We are looking for a crystal among 14 crystals that contain rhodium with a density of 9.4 g/cm³, give or take 0.3 g/cm³. Each candidate is calculated in turn with PBE in the unnamed plane-wave code.

Here are the candidates with their known mean atomic mass:

```
candidate    structure  mean atomic mass (u)
Al2Rh           P4/mmm                  52.3
AuRhSn2          P-3m1                 134.3
Co2Pt3Rh        P4/mmm                 134.3
Zn2RhRu        Heusler                  83.7
LaRhO3            R-3c                  58.0
Co5Rh             Pmm2                  66.3
AlRh              P3m1                  64.9
MnCuRh2F12         P-1                  34.5
AlRh         CsCl type                  64.9
Al5Cu3Rh2           Cm                  53.1
TaRh3       Cu3Au type                 122.4
Pd2Rh        CdI2 type                 105.2
TiAlRh            P3m1                  59.3
Al6CoRh5          Cmmm                  61.3
```

The choice is guided by a trend seen in earlier results for crystals that contain rhodium: the ones with a higher mean atomic mass mostly have a higher density.

Starting with Al6CoRh5, we get 7.7 g/cm³. Too low, so the next candidate should have a higher mean atomic mass. We take Co5Rh (66.3 u) and get 9.5 g/cm³. This is close enough to the target of 9.4 g/cm³, so the search ends with this crystal after two runs.